Finding the biaxial strain in the (0001) plane at which In2SeS (P-3m1) reaches a set volume per atom

The task is to find the biaxial strain in the (0001) plane at which In2SeS (P-3m1) has a volume per atom of 28.24 Å³, to within 0.03 Å³. I use PBE+D3(BJ) in VASP for the runs. Runs are possible at -0.5, 0, +0.5 and +1 %, and at no settings outside this list.

Starting at 0 %, I get 27.88 Å³. So far the result has been too low. Stretching a crystal usually gives it more volume, which is why I chose +0.5 % for the next run. The result was 28.06 Å³. A linear estimate from the last two runs puts the target near +1.00 %, so I run at +1 %, the closest setting available. It gives 28.23 Å³. The value is within the tolerance, which completes the search in three runs.